Target: density of SrClF (P4/nmm) equal to 3.976 g/cm³ (tolerance 0.007 g/cm³). Varied: biaxial strain in the (001) plane. Method: PET-MAD-S 1.6, UPET 0.3.1. The permitted settings are -2.4, -1.2, 0, +1.2 and +2.4 %. No other values can be requested.

Run 1: 0 %, result 3.960 g/cm³. Value so far: too low. Physically, stretching a crystal usually lowers its density. The search therefore moves to -2.4 %, with the result 4.034 g/cm³. Target bracketed by -2.4 % and 0 %. Next run at -1.2 %: 3.994 g/cm³. Between -1.2 % and 0 %, which are neighbours in the set of settings, the result crosses 3.976 g/cm³ without coming within the tolerance. Closest: 0 %, 3.960 g/cm³. Estimated position of 3.976 g/cm³ by linear interpolation: about -0.6 %.